Runs at different values of the pressure were performed with PBEsol in SIESTA 5.4.2 in order to bring the density of Mg2Sn (antifluorite) to 3.76 g/cm³, within 0.01 g/cm³. The set of settings for which runs are possible is limited to 0, 1, 2 and 3 GPa.

The first calculation, at 0 GPa, gives 3.61 g/cm³.

It is known that pressure raises the density. With the value so far too low, 2 GPa was therefore calculated next, giving 3.75 g/cm³.

The target value, 3.76 g/cm³, is thus reached within the tolerance, and the search was stopped.